The question addressed here is what biaxial strain in the (0001) plane gives SiC (P6_3mc) an in-plane stress of 4.4 GPa, allowing a deviation of 0.9 GPa. It is answered by calculations with LDA in Quantum ESPRESSO 7.5. Runs can be carried out at -1.5, -0.75, +0.75 and +1.5 % and at no other settings.

A first calculation at -1.5 % gives a value of -9.9 GPa. The result up to this point is too low. Given that more stretching needs more tensile stress, the setting -0.75 % is taken next, and it gives -4.8 GPa. A linear estimate from the last two results places the target near +0.60 %, so the next run is made at +0.75 %, yielding 4.5 GPa. As this lies within the tolerance around the target value, 4.4 GPa, the search stops here after three runs.

The following table gives all runs described above, in the order in which they were made.

<table>
<tr><th>strain (%)</th><th>in-plane stress (GPa)</th></tr>
<tr><td>-1.5</td><td>-9.9</td></tr>
<tr><td>-0.75</td><td>-4.8</td></tr>
<tr><td>0.75</td><td>4.5</td></tr>
</table>